The task is to find, among 14 crystals of space group R-3m, one whose volume per atom is 11.2 Å³ to within 0.5 Å³. Each candidate is calculated separately with r2SCAN in the unnamed code. Each candidate's mean atomic mass is already available, as the table shows.

```
candidate	mean atomic mass (u)
ZrTa3C4	85.26
Gd2C	108.84
ScTiN2	30.21
ZrHf2SnH8	47.91
HfGe5N8	46.69
Al2Tl2CoAu	119.77
Ta6V7	110.95
Ti5Al2C3	32.93
V2GaC	45.90
Al2Ga2CoAu	74.89
Sc3GaN4	32.58
FeCuSi4	38.62
Al2In2CoAu	89.92
CdHg4Te4Se	150.41
```

Earlier results for crystals of space group R-3m show that those with a higher mean atomic mass mostly have a larger volume per atom. This guides the choice. Our first choice is Al2Ga2CoAu, and its volume per atom is 16.6 Å³. The result is above the target. We therefore turn to a crystal with a lower mean atomic mass, namely FeCuSi4 (38.62 u), and obtain 13.3 Å³. The value exceeds the target, which points to a crystal with a lower mean atomic mass. ScTiN2 has 30.21 u, and its calculation gives 10.3 Å³. A linear estimate based on the last two results points to a mean atomic mass of about 32.73 u. We take Sc3GaN4, whose mean atomic mass of 32.58 u is closest among those left, and get 10.9 Å³. This crystal meets the target of 11.2 Å³ within the tolerance, so it is the one we wanted.